Of 14 crystals of two elements, one with a longitudinal speed of sound of 2.66 km/s, within 0.20 km/s, is sought. Each candidate is calculated in turn with PBE in VASP.

Values of mean nearest-neighbour distance from earlier calculations are as follows.

| candidate | mean nearest-neighbour distance (Å) |
|---|---|
| WSn2 (P6_222) | 2.924 |
| AgSn3 (P-6m2) | 3.105 |
| GeSn (zinc blende) | 2.691 |
| MgO (wurtzite) | 1.990 |
| RbF (rock salt) | 2.871 |
| FeS2 (Pa-3) | 2.209 |
| SiO2 (C222_1) | 1.620 |
| MoC (rock salt) | 2.185 |
| LaHg (CsCl type) | 3.390 |
| TaW3 (Fm-3m) | 2.781 |
| GaIr (CsCl type) | 2.648 |
| BeS (zinc blende) | 2.111 |
| InNi (CsCl type) | 2.732 |
| ScRu (CsCl type) | 2.783 |

The choice is guided by earlier results for crystals of two elements, in which those with a larger mean nearest-neighbour distance mostly have a lower longitudinal speed of sound.

Starting with GaIr, the longitudinal speed of sound comes out as 4.24 km/s.

Above the target, so the choice moves to a larger mean nearest-neighbour distance. AgSn3 (3.105 Å) gives 2.87 km/s.

Since the last result is too high, the next candidate has a larger mean nearest-neighbour distance: LaHg, at 3.390 Å, giving 2.76 km/s.

The target is 2.66 km/s, and this crystal meets it. Total: three runs.